Which thickness of a film with (110) faces gives AlSb (zinc blende) the wanted surface energy

For AlSb (zinc blende), the thickness of a film with (110) faces that gives a surface energy of 0.468 J/m², within 0.001 J/m², is sought here with RPBE in VASP. The accessible settings are limited to 4.4, 8.8, 13.2 and 17.6 Å, and no intermediate values can be run.

A first run at 13.2 Å yields 0.466 J/m².
The result lies below the target, but one run cannot tell which way to move. At 17.6 Å, the second run gives 0.468 J/m².
Here the result falls within the tolerance, which concludes the search.